Among 15 crystals that contain phosphorus, I wanted to find one with a band gap of 2.291 eV, allowing 0.200 eV. Rather than calculating all of them, I computed the band gap with PBE0@PBE in GPAW for one candidate after another. Before these calculations, I relaxed the structures with a different method, r2SCAN.

The candidates and their known mean atomic masses are as follows.

| candidate | structure | mean atomic mass (u) |
|---|---|---|
| Ga3As2P | I-4m2 | 65.00 |
| GaAlP2 | P-4m2 | 39.66 |
| B5As2P3 | Imm2 | 29.68 |
| Al3Ga2In3As2P6 | P1 | 56.28 |
| ZnGeP2 | I-42d | 49.99 |
| Al2AsP | R3m | 39.96 |
| KPH2SeO3 | Cm | 24.88 |
| BiPO4 | Cmcm | 50.66 |
| AlIn2P3 | P3m1 | 58.26 |
| MgSiP2 | I-42d | 28.58 |
| AlIn2P3 | Imm2 | 58.26 |
| AlIn2SbP2 | Imm2 | 73.39 |
| Al3Ga2In3P8 | Cm | 50.79 |
| AlIn3P4 | P-43m | 61.92 |
| Ba2TlPCl2 | P-6m2 | 96.82 |

My choice is guided by earlier results for crystals that contain phosphorus, in which those with a higher mean atomic mass mostly show a smaller band gap. For MgSiP2, the first candidate, I obtain 2.623 eV. The result is above the target. Moving to a higher mean atomic mass, I took B5As2P3, at 29.68 u, which gives 2.431 eV. That matches the target of 2.291 eV, and the search among the crystals is complete.